Locating the strain along [110] under uniaxial stress that yields a desired band gap for BiClO (P4/nmm)

For BiClO (P4/nmm), we vary the strain along [110] under uniaxial stress until the band gap matches 2.49 eV to within 0.01 eV, calculated with LDA in FLEUR. Before the calculations, each crystal structure was relaxed with PBE+D3(BJ). The accessible settings are restricted to 0, +1.5, +3 and +4.5 %.

We start at 0 % and obtain 2.52 eV. The opening run at the edge of the range produced a value that is too high. With one side excluded, the search continues at +1.5 %, which yields 2.49 eV. The result is close enough to the target of 2.49 eV, so no further runs are needed.